## Si (Cmcm): strain along [010] under uniaxial stress required for a specified band gap

This search looks for the strain along [010] under uniaxial stress that brings the band gap of Si (Cmcm) to 0.221 eV, to within 0.010 eV, using PBEsol calculations in GPAW. Before these calculations, all structures had been relaxed with PBE. The workflow accepts -3.6, -2.4, -1.2 and 0 % as settings and no others.

The search starts at 0 %, where the result is 0.422 eV. With the first run at an end of the range and its value too high, only one direction is left to explore. The workflow continues with −2.4 %: 0.286 eV.

The linear estimate from the last two runs is about −3.5 %. The run at −3.6 %, the closest available setting, gives 0.216 eV. This is within the tolerance of the target, and the search ends after three runs.